## Selecting among crystals that contain sodium by their band gaps

Among 13 crystals that contain sodium, I look for a band gap of 4.6 eV within 0.2 eV. Each candidate is calculated in turn with LDA in FLEUR MaX-R8.1. For the crystal structures, I relied on a prior relaxation performed with PBE. The mean atomic mass is already known for every candidate and is listed below.

| candidate | mean atomic mass (u) |
|---|---|
| Na3Sb (P6_3/mmc) | 47.68 |
| NaCrSe2 (R-3m) | 58.23 |
| Na2ZnO2 (P2_1/c) | 28.67 |
| Na3CuI4 (R-3m) | 80.01 |
| Na4Zn2CS2 (P4/mmm) | 33.21 |
| Na2O (Pnma) | 20.66 |
| NaAlO2 (R-3m) | 20.49 |
| Na2AgSb (Cmcm) | 68.90 |
| NaDyS2 (R-3m) | 62.40 |
| Na4Li2CdCl8 (I4/mmm) | 33.46 |
| Na4Ag2SbAs (Amm2) | 63.05 |
| NaHg (Cmcm) | 111.79 |
| NaHg2 (P6/mmm) | 141.39 |

Earlier results for crystals that contain sodium show that those with a higher mean atomic mass mostly have a smaller band gap. I use this trend to guide the choice of the next candidate. A first calculation for Na2AgSb yields 0.5 eV. The result falls short of the target. I therefore choose NaAlO2, whose mean atomic mass is lower at 20.49 u, and obtain 4.6 eV. The value agrees with 4.6 eV within the tolerance, so this crystal is the answer to the search.